Using PET-MAD-S 1.6 in UPET 0.3.1, we searched for the pressure that brings the lattice parameter a of SiGe2Sn (Pmm2) to 4.1000 Å, with a tolerance of 0.0040 Å. The calculations could only be carried out at 0, 1, 2, 3 and 4 GPa, so the answer has to be read from these settings.

We began at 0 GPa and obtained 4.1215 Å.
Since pressure usually shortens the lattice parameters, and the value found so far was too high, the search shifted to 2 GPa, where the result was 4.0809 Å.
A straight line through the last two runs reaches the target at about 1.1 GPa. The nearest available setting is 1 GPa, and the run there gave 4.1004 Å.
This brought the search to an end after three runs: the setting 1 GPa gives 4.1004 Å, as close to 4.1000 Å as required.